## Share of Hg replaced by Mg required for a target band gap in Hg2GeSe4 (I-4)

The task is to find the share of Hg replaced by Mg at which the band gap of Hg2GeSe4 (I-4) reaches 1.4 eV, within 0.1 eV. This is determined by calculations with WC in GPAW. All calculations used geometries relaxed beforehand with PBE. Permitted settings for the runs: 0, 25, 50, 75 and 100 %.

A first calculation at 25 % yields 0.5 eV.

The value is too low, and the direction of change is not yet known, so a second run is made at 0 %, giving 0.3 eV.

Direction incorrect. The next run at 75 %, on the other side, gives 0.9 eV.

The result moved toward the target without reaching it, so the setting is taken further to 100 %, giving 1.4 eV.

This meets the target of 1.4 eV within the tolerance, and the search stops here.